Picking one of the films that contain mercury by its electron affinity

The task is to find which of 13 films that contain mercury reaches an electron affinity of 4.26 eV ±0.04 eV. Candidates are run one by one with PBEsol in VASP 6.6.1.

Each candidate's band gap, from earlier calculations:

```
candidate          crystal structure                     film  band gap (eV)
CdHgTeSe(11-20)                 P3m1                    6.7 Å          1.275
Cd2Hg3Te3Se2(100)               Imm2                    4.5 Å          1.359
HgPbTeS(11-20)                   R3m                    7.2 Å          1.124
Mg2HgSi3N6(110)                    –  10 Å, Hg at the surface          2.113
Cd3Hg2Te5(100)                 I-4m2                    6.9 Å          1.044
Cd2HgF6(100)                    Immm                    7.7 Å          2.061
CdHg2Te3(010)                   Imm2                   20.7 Å          0.318
CdHg4Te5(11-20)                  R3m                    9.2 Å          0.737
MgZn3Hg2O6(100)                   C2                    5.1 Å          1.829
HgTe(10-10)                   P3_121                    6.5 Å          0.411
CdHgTeS(11-20)                  P3m1                    6.5 Å          1.479
MgZn3HgS5(11-20)                 R3m                    3.9 Å          2.418
Hg5TeSe4(100)                  I-4m2                    6.6 Å          0.535
```

Earlier results for films that contain mercury show that a larger band gap mostly goes with a smaller electron affinity, which guides the choice here. I started with MgZn3HgS5(11-20). Its electron affinity comes out as 3.57 eV. As the value fell short of the target, CdHgTeS(11-20), whose band gap is smaller at 1.479 eV, was calculated next and gave 4.00 eV. By a linear estimate the target needs a band gap of about 0.911 eV. I ran Cd3Hg2Te5(100) (1.044 eV), the nearest remaining, and got 4.02 eV. Too low. A smaller band gap should help, so the next candidate is Hg5TeSe4(100), with a band gap of 0.535 eV. It gives 4.57 eV. A linear estimate from the last two points gives a band gap of about 0.822 eV. CdHg4Te5(11-20) (0.737 eV) is nearest and gives 4.24 eV. This crystal fits, so the search stops.